The uniaxial strain along z is varied until the calculated shortest interatomic distance of SiC (zinc blende) comes within 0.001 Å of 1.880 Å. All runs use PBEsol in the unnamed code. No settings other than -3, -2.5, -2, -1 and 0 % are accessible to calculation.

The search begins at 0 %, where the result is 1.887 Å.

At this stage the result was too high. It is known that stretching a crystal usually moves its atoms apart. Accordingly, the search moved to −1 %, where the calculated value was 1.880 Å.

As this is within the tolerance of the target value, no further runs were made. The search required two runs.